# Target minimum direct gap in crystals of space group P-4m2

This search looks for a minimum direct gap of 3.02 eV, within 0.10 eV, among 10 crystals of space group P-4m2. Each candidate is calculated in turn, using revTPSS in VASP 6.6.1. Below is the mean nearest-neighbour distance for each candidate. These values come from earlier calculations.

| candidate | mean nearest-neighbour distance (Å) |
|---|---|
| YTaO4 | 2.1086 |
| ZnCdTe2 | 2.6955 |
| Ga2SbP | 2.4657 |
| TaAlO4 | 1.9152 |
| InBN2 | 1.7833 |
| HfSnO4 | 2.0482 |
| HfTiO4 | 1.9970 |
| Ga2AsP | 2.3962 |
| In2AsP | 2.5914 |
| LaNbO4 | 2.1655 |

Earlier results for crystals of space group P-4m2 show that those with a larger mean nearest-neighbour distance mostly have a smaller minimum direct gap. This guides the choice.

First we calculate LaNbO4. The minimum direct gap is 2.09 eV. The result is below the target. Next is TaAlO4, whose mean nearest-neighbour distance is smaller, at 1.9152 Å. It gives 3.08 eV. This crystal is the match. The search took two runs.